We want to find the share of P replaced by Sb at which Nb2Cd3P4 (P-43m) has a formation energy of 0.02 eV/atom, give or take 0.02 eV/atom. The runs use PBEsol in GPAW. Only the following settings are available for runs: 0, 25, 50, 75 and 100 %.

We start at 50 % and get 0.10 eV/atom.

We are above the target, but one run does not give us a slope. At 100 %, the next run gives 0.29 eV/atom.

Drawing a straight line through the last two points puts the target near 29 %. We run at 25 %, the closest setting we can use, and get 0.03 eV/atom.

This meets the target within the tolerance. The search took three runs in total.